To identify a crystal with a transverse speed of sound of 3.0 km/s (tolerance 0.2 km/s) among 10 crystals of space group P-43m, PET-OMAD-S calculations were run in UPET for one candidate at a time.

The mean atomic mass was already known for every candidate and is listed below.

| candidate | mean atomic mass (u) |
|---|---|
| In4Sb3P | 106.94 |
| Al3BAs4 | 48.93 |
| Ge5C3 | 49.90 |
| In4SbN3 | 77.88 |
| Cd4TeS3 | 84.18 |
| Al3BN4 | 18.47 |
| Ga3InP4 | 55.99 |
| Al3BP4 | 26.96 |
| Ge7Sn | 78.39 |
| GaB3N4 | 19.77 |

The choice was guided by earlier results for crystals of space group P-43m, in which a higher mean atomic mass mostly went with a lower transverse speed of sound.

A first calculation for Al3BP4 yielded a transverse speed of sound of 4.5 km/s.

The next candidate, Ge5C3, was chosen for its higher mean atomic mass of 49.90 u, because the previous value was too high. It gave 3.9 km/s.

From the last two results, a straight line indicated a mean atomic mass of about 84.31 u. Of the crystals not yet calculated, Cd4TeS3 (84.18 u) was closest and gave 1.7 km/s.

A linear estimate from the two most recent results put the target near a mean atomic mass of 63.92 u. The closest remaining candidate was Ga3InP4, with 55.99 u, which yielded 3.0 km/s.

This value agreed with the target of 3.0 km/s within the tolerance, and the crystal was taken as the one sought.